# Finding a crystal with a given effective electron mass among crystals of space group R-3m

The aim is to find, among 10 crystals of space group R-3m, one with an effective electron mass of 0.39 mₑ, within a tolerance of 0.01 mₑ. The calculations use LDA in FLEUR and are done one candidate at a time. All crystal structures were first relaxed with PBE, and the calculations were then done on those structures. Earlier calculations provide the band gap for all candidates. They are collected here.

| candidate | band gap (eV) |
|---|---|
| Li4SeS | 2.825 |
| KLuS2 | 2.130 |
| NaLuS2 | 2.107 |
| Ba2TeO | 0.951 |
| RbLuS2 | 2.103 |
| KBiO2 | 0.866 |
| BaSrF4 | 6.162 |
| NaBiO2 | 0.914 |
| LiAsO2 | 1.024 |
| CsLuS2 | 1.890 |

In earlier results for crystals of space group R-3m, the effective electron mass was mostly larger when the band gap was larger. The next candidate is chosen with this in mind.

1. Starting with BaSrF4, we obtain 0.49 mₑ.
2. The result lies above the target, so the search moves to a smaller band gap. Li4SeS, at 2.825 eV, gives 0.39 mₑ.

So this is the crystal that was looked for, and no further candidates need to be checked.